Question: which biaxial strain in the (10-10) plane gives TaCu3Te3Se (R3m) an in-plane stress of −1.0 GPa, to within 0.2 GPa? Runs with GPAW 26.7.0 at the PBEsol level settle it. The possible settings are -2.4, -1.2, +1.2 and +2.4 %, and no others.

First result: 1.6 GPa, at +2.4 %.

The value so far is too high. Since more stretching needs more tensile stress, the next setting is −1.2 %, which gives −0.9 GPa.

That matches −1.0 GPa within tolerance, so the search stops here, after two runs.